# Surface energy among films with (11-20) faces

Task: pick out, from 10 films with (11-20) faces, one with a surface energy of 0.587 J/m² (within 0.010 J/m²). The surface energy comes from HSE06 runs in VASP 6.6.1, one crystal per run. Below is the mean nearest-neighbour distance for each candidate. These values come from earlier calculations.

```
candidate         crystal structure    film  mean nearest-neighbour distance (Å)
ZnAlSbTe(11-20)                 R3m   4.3 Å                                 2.60
KZnP(11-20)                P6_3/mmc   4.0 Å                                 2.53
AlCdAsSe(11-20)                 R3m   4.1 Å                                 2.43
Ga4CdSb4S(11-20)                R3m   6.4 Å                                 2.56
MgSnPbSe3(11-20)               P3m1   8.3 Å                                 2.68
MgS(11-20)                 wurtzite  18.1 Å                                 2.42
GaSiO3(11-20)                 P-31m   9.4 Å                                 1.76
AlInAs2(11-20)                 P3m1   8.3 Å                                 2.48
GaBN2(11-20)                   P3m1   7.2 Å                                 1.60
SrZn2P2(11-20)                P-3m1   8.1 Å                                 2.52
```

Among films with (11-20) faces, a larger mean nearest-neighbour distance mostly goes with a lower surface energy. We use this to choose the next candidate. Our first choice is MgSnPbSe3(11-20). The calculation gives 0.193 J/m². This is below the target. Next comes MgS(11-20), whose mean nearest-neighbour distance is smaller: 2.42 Å. It gives 0.586 J/m². That matches 0.587 J/m². The search ends after two runs.